This search looks for the share of Ag replaced by Al that gives TaCo2Ag (P4/mmm) a volume per atom of 13.66 Å³, to within 0.02 Å³. Each run is a PBE calculation in VASP. Runs can be made at 0, 25, 50, 75 and 100 % only.

A first calculation at 50 % yields 13.42 Å³.

The result is too low. A second run at 0 % shows the direction. It gives 13.65 Å³.

This is within the tolerance, and the search ended.